### Locating a crystal of specified bulk modulus among crystals of space group I4/mmm that contain oxygen

Which of 11 crystals of space group I4/mmm that contain oxygen has a bulk modulus of 198 GPa, within 6 GPa? The bulk modulus is calculated for one candidate at a time with r2SCAN+rVV10 in the unnamed plane-wave code.

Values of the mean nearest-neighbour distance from earlier calculations are given for each candidate in the table below.

\begin{tabular}{lr}
\hline
candidate & mean nearest-neighbour distance (Å) \\
\hline
BaO2 & 1.875 \\
Ca4Sb2O & 2.671 \\
Sr4TaNbAl2O12 & 2.076 \\
Ca4As2O & 2.558 \\
SrO2 & 1.848 \\
TaNbAl2Pb4O12 & 2.080 \\
Ba4TaNbAl2O12 & 2.128 \\
Ca4Bi2O & 2.697 \\
Ca4P2O & 2.517 \\
CsAuO & 2.346 \\
CsAgO & 2.346 \\
\hline
\end{tabular}

Earlier results for crystals of space group I4/mmm that contain oxygen show that those with a larger mean nearest-neighbour distance mostly have a lower bulk modulus. This guides the choice of candidate. The search begins with Ca4Bi2O, which gives 51 GPa. The result falls short of the target. The next candidate is therefore TaNbAl2Pb4O12, whose mean nearest-neighbour distance is smaller at 2.080 Å, and it yields 197 GPa. As the value meets the target of 198 GPa within the tolerance, the search ends with this crystal.